### Searching crystals of space group P1 for a chosen band gap

Candidates are calculated one after another until one has a band gap of 3.516 eV, within 0.100 eV. The pool holds 13 crystals of space group P1. The method is PBE in CP2K. Before these calculations, all structures were relaxed with PBEsol.

Already known for all candidates is the mean atomic mass. It appears in the table.

| candidate | mean atomic mass (u) |
|---|---|
| La3Y3TaNbSe14 | 93.77 |
| BaPb2As2O8 | 63.81 |
| PdPt7Si7Ge | 108.83 |
| ZrNb2Si3O12 | 30.74 |
| MnIrB2P2 | 55.12 |
| Ga3In2AsN4 | 56.98 |
| ScGa4In3N8 | 48.77 |
| MgZn3Si4N8 | 27.80 |
| La3Y3TaNbS14 | 63.92 |
| Zn10TeSe3S6 | 60.53 |
| La3Y3TaNbO14 | 53.70 |
| K2Li8NbSbO10 | 23.11 |
| Ba2PbAs2O8 | 58.44 |

For crystals of space group P1, the mean atomic mass and the band gap tend to move in opposite directions. A higher mean atomic mass usually means a smaller band gap. The search uses this pattern. The calculation for K2Li8NbSbO10 comes first. Its band gap is 3.656 eV. The target is lower. Hence MgZn3Si4N8 is tried, whose mean atomic mass is higher at 27.80 u. Its value is 3.518 eV. This is the crystal sought. The search stops after two runs.